Our goal is a formation energy of -0.462 eV/atom for GaAlAs2 (Cm), within 0.006 eV/atom, and the setting we can change is the share of As replaced by P. We find it by running PBEsol calculations in VASP. We cannot choose any setting we like here. The only ones we can run are 0, 16.7, 66.7, 83.3 and 100 %.

The search starts at 66.7 %, where the result is -0.440 eV/atom.
The result is higher than we want, but one run cannot tell us the direction to take. We therefore make a second run at 16.7 %, which gives -0.383 eV/atom.
A linear estimate from the last two runs puts the target at about 86 %. The nearest setting we can use is 83.3 %, which gives -0.462 eV/atom.
Because this is within the tolerance, the search is finished after three runs.

It helps to see all the runs side by side, so they are summarized below in the order in which they were done.

| share replaced (%) | formation energy (eV/atom) |
|---|---|
| 66.7 | -0.440 |
| 16.7 | -0.383 |
| 83.3 | -0.462 |